Aim: a crystal among 8 crystals of the Cu3Au type that contain aluminium with an elastic constant C11 of 187.5 GPa, within 1.0 GPa. Method: PBEsol in Quantum ESPRESSO 7.5, one candidate at a time.

Known values of the formation energy, from earlier calculations, for each candidate:

```
candidate  formation energy (eV/atom)
Al3Rh                           -0.49
Al3Co                           -0.21
AlAu3                           -0.21
Al3Ag                            0.02
Al3Cu                           -0.04
ZrAl3                           -0.49
TiAl3                           -0.39
HfAl3                           -0.38
```

For crystals of the Cu3Au type that contain aluminium, earlier results show the formation energy and the elastic constant C11 mostly moving in opposite directions: a higher formation energy, a lower elastic constant C11. I choose the candidates with this in mind. The first candidate is AlAu3, which gives 185.1 GPa. Since the result falls short of the target, I choose HfAl3, with a lower formation energy of -0.38 eV/atom. It yields 186.9 GPa. With this crystal the target is met, and I end the search after two runs.